Target: surface energy of 0.73 J/m², tolerance 0.04 J/m², among 12 films that contain tin. Surface energy is computed per candidate, using MACE-MPA-0 in MACE.

Earlier calculations supply mean nearest-neighbour distance for all candidates, listed below.

| candidate | crystal structure | film | mean nearest-neighbour distance (Å) |
|---|---|---|---|
| AgSnBi(10-11) | R-3m | 11.5 Å | 2.92 |
| ZnSn2O5(001) | Cmcm | 15.6 Å | 2.02 |
| NiAuSn2(11-20) | P-3m1 | 12.5 Å | 2.63 |
| Ni3Sn2Sb2(001) | C2/m | 5.1 Å | 2.57 |
| Cs2SnI6(111) | Fm-3m | 20.9 Å | 3.21 |
| Ni3Sn2(100) | Pnma | 10.6 Å | 2.55 |
| ZnAg2SnO4(010) | C2/m | 4.8 Å | 2.02 |
| HfNiSn(110) | half-Heusler | 8.6 Å | 2.60 |
| AuSnAs(100) | C2 | 10.0 Å | 2.60 |
| HgSnN2(11-20) | R3m | 7.1 Å | 2.10 |
| SnO2(001) | Pa-3 | 7.7 Å | 2.03 |
| LiInSn(110) | half-Heusler | 7.1 Å | 2.92 |

The choice follows a trend seen before in films that contain tin. A larger mean nearest-neighbour distance there mostly means a lower surface energy.

First candidate: AuSnAs(100). Surface energy: 0.33 J/m². Result too low. Next candidate HgSnN2(11-20), mean nearest-neighbour distance 2.10 Å, smaller than before. Result 0.58 J/m². This lies below the target. A crystal with a smaller mean nearest-neighbour distance is tried next: ZnSn2O5(001), at 2.02 Å. The result is 1.44 J/m². Line through the last two results: mean nearest-neighbour distance ≈ 2.09 Å. Nearest candidate left is SnO2(001) at 2.03 Å. It gives 1.39 J/m². After four runs, the search stops here. The trend in the results and the search rule place the wanted mean nearest-neighbour distance between 2.03 Å and 2.10 Å, and no untried crystal has a value there. The nearest was HgSnN2(11-20)'s, at 0.58 J/m².